Among 11 crystals of space group R3, I want one whose minimum direct gap is 1.0 eV, within 0.1 eV. I run PBE in GPAW 26.7.0, one candidate after another. Structural relaxation was done separately, with PBEsol.

I already have the mean atomic mass for each candidate. It is listed here:

| candidate | mean atomic mass (u) |
|---|---|
| Al3InO6 | 29.18 |
| Ga2InP3 | 57.86 |
| ScAl2InO6 | 30.97 |
| Li7NbO6 | 16.96 |
| Li7VO6 | 13.97 |
| Li7BiO6 | 25.25 |
| LiTi2BiO6 | 40.76 |
| Ge3Sn3N8 | 49.01 |
| Li7TaO6 | 23.25 |
| Li2BiSbO6 | 44.06 |
| ZnCdSn2O6 | 51.12 |

I rely on a trend seen in earlier results for crystals of space group R3: a higher mean atomic mass usually means a smaller minimum direct gap. I start with Li7TaO6. Its minimum direct gap comes out at 4.7 eV. Too high. Moving to a higher mean atomic mass, the next choice is ZnCdSn2O6 (51.12 u), which yields 1.4 eV. Linear estimate: the target lies near a mean atomic mass of 54.50 u. The closest remaining candidate is Ga2InP3 (57.86 u), which gives 1.0 eV. This crystal meets the target. Done after three runs.